We seek the biaxial strain in its plane at which WTeSe (single layer) has an ionisation energy of 4.877 eV (tolerance 0.009 eV). The ionisation energy is calculated with PBEsol, using ABINIT 10.8.3. Restrict the search to -2.4, -1.2, 0, +1.2 and +2.4 %, since these are the only settings at which runs can be carried out.

Run 1 at 0 %: 4.832 eV.

This is too low, and one run does not show which way to go, so a second run is made at -1.2 %. It gives 4.794 eV.

A linear estimate from the last two runs puts the target near +1.4 %. We take the closest setting, +1.2 %, and obtain 4.875 eV.

That is close enough to the target, so we stop here.